This search finds the biaxial strain in the (001) plane for which CaF2 (rutile) reaches a band gap of 6.751 eV, with a tolerance of 0.005 eV. Runs use PW91 in SIESTA 5.4.2. Permitted settings for the runs are 0, +1.2, +2.4 and +3.6 %. Intermediate values are not available.

Run 1 is at 0 %: 6.804 eV. The first run already used a setting at the end of the range, and its value came out too high. That leaves only the settings on one side of it, so the next run uses +2.4 %. It gives 6.750 eV. With this result inside the tolerance, the search ends. It took two runs. Exactly 6.751 eV corresponds to roughly +2.36 %, by interpolation between the runs.